Using PBEsol in the unnamed plane-wave code, the biaxial strain in the (001) plane is varied until the volume per atom of LaSb (rock salt) lies within 0.1 Å³ of 33.4 Å³. Only the settings -3, -2, -1 and 0 % were available for the runs.

At 0 %, the first run yields 33.6 Å³. The value so far is too high. Since stretching a crystal usually gives it more volume, the next setting is -2 %, which gives 32.4 Å³. Since the results at -2 % and 0 % bracket the target, -1 % is tried next and gives 33.0 Å³. Between -1 % and 0 %, two neighbouring settings, the result passes through 33.4 Å³, but neither one lies within the tolerance. The nearest result is 33.6 Å³ for 0 %. A straight line between them would reach the target at roughly -0.3 %.